We look for the strain along [0001] under uniaxial stress that gives YGa2 (P6/mmm) a density of 6.16 g/cm³, to within 0.01 g/cm³, using PBEsol in GPAW. The only settings we can calculate are -3, -1.5, 0, +1.5 and +3 %.

At 0 % the calculation returns 6.21 g/cm³. We know that stretching a crystal usually lowers its density. With the value too high, the next setting is +1.5 %, and it returns 6.16 g/cm³. That lies close enough to 6.16 g/cm³, and the search ends after two runs.